The question is which of 14 tin-doped crystals has a substitution energy of 1.09 eV, to within 0.20 eV. To answer it, we calculate the substitution energy candidate by candidate, using MACE-MPA-0 in MACE. From earlier calculations we already know the distance to the site's neighbours of each candidate. Here they are:

| candidate | crystal structure | defect | mean distance to neighbours (Å) |
|---|---|---|---|
| MgGa2O4 | Imma | Sn-doped, cell of 56 atoms | 2.0016 |
| Ga4In2Sb3P3 | Pmm2 | Sn-doped, cell of 24 atoms | 2.7616 |
| Sc2Ge2Te4Se | Cm | Sn-doped, cell of 36 atoms | 3.1000 |
| BaIn9Ir2 | P6/mmm | Sn-doped, cell of 24 atoms | 3.2078 |
| GaAs | I-4m2 | Sn-doped, −3% biaxial strain in the (001) plane, cell of 32 atoms | 2.5846 |
| HfN | rock salt | Sn-doped, cell of 32 atoms | 2.2829 |
| SrSiO3 | cubic perovskite | Sn-doped, cell of 40 atoms | 2.0217 |
| ScGaO3 | R-3 | Sn-doped, cell of 40 atoms | 2.1177 |
| AlCo2Si2 | P-3m1 | Sn-doped, cell of 45 atoms | 2.4786 |
| Ga2SbP | P3m1 | Sn-doped, cell of 36 atoms | 2.6139 |
| Ag | P6_3/mmc | Sn-doped, cell of 36 atoms | 2.9821 |
| Bi2Sb2Te5Se | – | Sn-doped, sheet, cell of 20 atoms | 3.0815 |
| Al2AsP | P3m1 | Sn-doped, cell of 36 atoms | 2.6566 |
| LiInTe2 | I-42d | Sn-doped, cell of 32 atoms | 2.8524 |

Earlier results tell us something useful about tin-doped crystals: when the distance to the site's neighbours is larger, the substitution energy is mostly lower. This guides which candidate we pick. The first candidate is Sn-doped Ga4In2Sb3P3, which gives 0.23 eV. That is too low, so next we try a crystal with a smaller distance to the site's neighbours: Sn-doped GaAs, whose distance to the site's neighbours is 2.5846 Å. It gives 1.30 eV. The linear estimate from the last two results is a distance to the site's neighbours of about 2.6193 Å. Among those left, Sn-doped Ga2SbP is nearest at 2.6139 Å, and its result is 0.57 eV. Here the search comes to an end without a hit. To see why, look at the range: based on what we have computed and the rule behind the search, the distance to the site's neighbours should sit between 2.5846 Å and 2.6139 Å. Every candidate still left lies outside it. Of the crystals we did compute, Sn-doped GaAs came closest, with 1.30 eV.